Goal: the biaxial strain in the (0001) plane at which the Fermi velocity of AuPd (R-3m) reaches 4.80 ×10⁵ m/s, within 0.02 ×10⁵ m/s. Calculations with PBEsol in ABINIT answer this. Calculations can be run at 0, +0.75, +1.5 and +2.25 % and at no other settings.

At 0 %, the first run gives 5.16 ×10⁵ m/s. Since the first run, at an extreme setting, came out too high, settings on only one side are left. Next: +0.75 %, giving 5.01 ×10⁵ m/s. A linear estimate from the last two runs puts the target near +1.80 %. We run at +1.5 %, the closest available setting, and get 4.89 ×10⁵ m/s. A straight line through the last two results meets the target at about +2.06 %, so we run at the nearest available setting, +2.25 %, and get 4.79 ×10⁵ m/s. The target, 4.80 ×10⁵ m/s, is met within tolerance. Search complete.

The runs described above are collected below in the order they were carried out.

```
strain (%)  mean Fermi velocity (×10⁵ m/s)
0                                     5.16
0.75                                  5.01
1.5                                   4.89
2.25                                  4.79
```